Which of 11 crystals that contain lithium has a longitudinal speed of sound of 3.360 km/s, within 0.200 km/s? This is found by calculations with PET-OMAD-S in UPET, one candidate at a time. Known values of mean atomic mass are given for all candidates in the following table.

| candidate | mean atomic mass (u) |
|---|---|
| Li2AlPt (F-43m) | 59.0 |
| Li8Te3S (Pm-3m) | 39.2 |
| Li2TaNbSe6 (R-3) | 76.2 |
| LiScAl6 (Fm-3m) | 26.7 |
| LiMg2Ag3 (P-3m1) | 63.2 |
| LiHg (CsCl type) | 103.8 |
| LiAg3Br4 (Pm-3m) | 81.3 |
| Li7SbO6 (R3) | 19.0 |
| LiPd2Si (Heusler) | 62.0 |
| LiGaSeS (Cm) | 46.9 |
| LiNbO3 (Cmcm) | 29.6 |

The choice is guided by earlier results for crystals that contain lithium. In these, a higher mean atomic mass mostly went with a lower longitudinal speed of sound. For LiScAl6, taken first, a longitudinal speed of sound of 7.295 km/s is found. Too high a value is found. Next comes LiHg, whose mean atomic mass is higher, at 103.8 u. The result is 2.450 km/s. The target is placed at a mean atomic mass of about 89.3 u by a straight line. The nearest candidate left is LiAg3Br4, with 81.3 u. It gives 3.124 km/s. A straight line through the last two results puts the target at a mean atomic mass of about 73.4 u. Of the crystals left, Li2TaNbSe6 comes nearest, with 76.2 u. It gives 3.880 km/s. The search ends without a match. From the results so far and the search rule, the wanted crystal should have a mean atomic mass between 76.2 u and 81.3 u. No untried candidate falls in this range. The closest result was obtained for LiAg3Br4, at 3.124 km/s.